## Reaching a target density in SiC (zinc blende) by adjusting the share of Si replaced by Sn

This section asks what share of Si replaced by Sn brings the density of SiC (zinc blende) to 5.41 g/cm³. A tolerance of 0.20 g/cm³ applies, and the calculations use PBEsol in VASP. Calculations are available only at 0, 25, 50, 75 and 100 %.

At 0 %, the first calculation gives 3.22 g/cm³. The opening run, at an outermost setting, returned a value below the target. All remaining candidates lie on one side of it. The search continues with 25 %, which gives 4.50 g/cm³. A linear estimate from the last two results points to about 43 %. The closest setting that can be used is 50 %. It yields 5.50 g/cm³. With this value the target is reached within the tolerance. The search is complete.